## Finding the pressure for a set lattice parameter a in BP (wurtzite)

Runs with r2SCAN in the unnamed code determine the pressure at which BP (wurtzite) has a lattice parameter a of 3.145 Å, within 0.003 Å. Runs are possible at 0, 2.5, 5, 7.5 and 10 GPa only.

The initial setting is 0 GPa, and the result is 3.191 Å. The value so far is too high. Since pressure usually shortens the lattice parameters, the search moves to 2.5 GPa, which gives 3.175 Å. A straight line through the two latest results meets the target near 7.2 GPa. The closest available setting is 7.5 GPa, which gives 3.147 Å. The value falls within the tolerance of the target, which ends the search.

The following table gives all runs in the order in which they were made.

```
pressure (GPa),a (Å)
0,3.191
2.5,3.175
7.5,3.147
```